**Log: screening crystals of space group Cmmm by longitudinal speed of sound**

Target: a longitudinal speed of sound of 6.8 km/s, within 0.1 km/s, among 12 crystals of space group Cmmm. Calculations are MACE-MPA-0 in MACE, one candidate per run.

For each candidate I already have the mean atomic mass:

```
candidate   mean atomic mass (u)
Ba2SrSn3O9                 57.49
NbIr2RuO8                  58.87
CaZn4Cu                    60.86
InCo2Ni                    72.84
Bi4TeSO4                  105.96
HfFeH2                     59.09
KLiTa2S6                   60.03
CrIn2TeO8                  44.77
TiTeO4                     39.91
Cu5Pt                      85.47
CoMo7                      91.32
SiGeSn2O8                  38.84
```

Previous results for crystals of space group Cmmm link a higher mean atomic mass with a lower longitudinal speed of sound in most cases, and I choose the next candidate with that in mind.

I started with CaZn4Cu and got 4.3 km/s. To bring the value up I chose SiGeSn2O8, whose mean atomic mass of 38.84 u is lower. Its result is 7.7 km/s. The last two results point, along a straight line, to a mean atomic mass near 44.67 u. I ran CrIn2TeO8, whose mean atomic mass is 44.77 u, and got 6.3 km/s. The linear estimate from the last two results is a mean atomic mass of about 42.65 u. The closest remaining candidate is TiTeO4, at 39.91 u, which gives 6.8 km/s. Close enough to 6.8 km/s. This is the one.